**A crystal with a set ionisation energy among sheets that contain tellurium**

One at a time, 9 sheets that contain tellurium are calculated with PBEsol+D3 in GPAW until one reaches an ionisation energy of 4.752 eV, within 0.020 eV. The crystal structures were relaxed beforehand with r2SCAN.

Earlier calculations provide these band gaps for the candidates:

```
candidate     band gap (eV)
Sb2Te3                0.645
BiSbTe2Se             0.639
Bi2Te3                0.983
Bi2Sb2Te3Se3          0.440
Bi2Sb2TeSe5           0.615
As2Te3                0.462
Bi5SbTe9              0.757
Ga2Te3                0.180
BiSbTe3               0.723
```

The choice draws on earlier results for sheets that contain tellurium: there, a larger band gap usually comes with a higher ionisation energy.

The search starts with Sb2Te3, which gives 4.895 eV. This is too high, so the next candidate has a smaller band gap: As2Te3, at 0.462 eV. It gives 4.752 eV. This crystal fits the target, and no further candidates are needed.